**Screening of point defects in crystals that contain scandium for a prescribed substitution energy**

The question is which of 10 point defects in crystals that contain scandium has a substitution energy equal to 2.875 eV to within 0.100 eV. Candidates are calculated one after another with MACE-MPA-0, using MACE.

For each candidate, the change in volume per atom from earlier calculations is as follows.

| candidate | crystal structure | defect | change in volume (%) |
|---|---|---|---|
| YSc2AlN4 | Cm | O-doped, cell of 32 atoms | −0.51 |
| Sc3GaN4 | R-3m | Ge-doped, cell of 32 atoms | −0.10 |
| Sc2InN3 | Amm2 | Zn-doped, cell of 24 atoms | −1.40 |
| YScAl2N4 | P2/m | Sn-doped, cell of 32 atoms | 0.67 |
| ScAl2InN4 | Pm | Ge-doped, cell of 32 atoms | 5.43 |
| Ba2ScTaO6 | P4/mmm | Cl-doped, cell of 40 atoms | 2.84 |
| ScAl | R-3m | Fe-doped, +4.5% biaxial strain in the (111) plane, cell of 32 atoms | −0.58 |
| ScNi2 | cubic Laves | Y-doped, cell of 24 atoms | 1.61 |
| Sc3Ga2InN6 | Cm | C-doped, cell of 24 atoms | 1.56 |
| Sc | hcp | Li-doped, cell of 36 atoms | −0.28 |

Earlier results for point defects in crystals that contain scandium show that those with a larger change in volume per atom mostly have a higher substitution energy. This guides the choice of candidates.

Candidate 1: Ge-doped ScAl2InN4. Calculated substitution energy: 3.934 eV.

To lower the result, Cl-doped Ba2ScTaO6 is chosen, whose change in volume per atom is smaller (2.84 %). Its value is 2.959 eV.

This is the crystal that was looked for. No further candidates are examined.